**Searching among crystals that contain phosphorus for a wanted volume per atom**

Which of 11 crystals that contain phosphorus has a volume per atom of 13.398 Å³, within 0.400 Å³? We calculate the volume per atom one candidate at a time with PET-OMAD-S in UPET. Here are the candidates with their known mean atomic masses:

| candidate | mean atomic mass (u) |
|---|---|
| Ga3InP4 (R3m) | 55.99 |
| NaPdPSe4 (I4/mcm) | 68.04 |
| Cd4Ge4As7P (R3m) | 80.97 |
| Li2AgP (P6_3/mmc) | 38.18 |
| AlTlPN (Pmc2_1) | 69.09 |
| Ga6Sb3AsP2 (Pmm2) | 76.71 |
| Li2AuP (Cmcm) | 60.46 |
| AlIn2BP4 (Cm) | 48.92 |
| Ca2ZnP2 (I4/mmm) | 41.50 |
| Al3Ga6InSb2P12 (C2) | 51.22 |
| B3SbP2 (P3m1) | 36.02 |

Earlier results for crystals that contain phosphorus point to a trend. A higher mean atomic mass mostly comes with a larger volume per atom, so we pick candidates accordingly.

First up is Al3Ga6InSb2P12, which gives 21.512 Å³. The last value is too high. A lower mean atomic mass points to B3SbP2, at 36.02 u, which gives 13.531 Å³. The result is close enough to 13.398 Å³, so we have found the crystal we were after.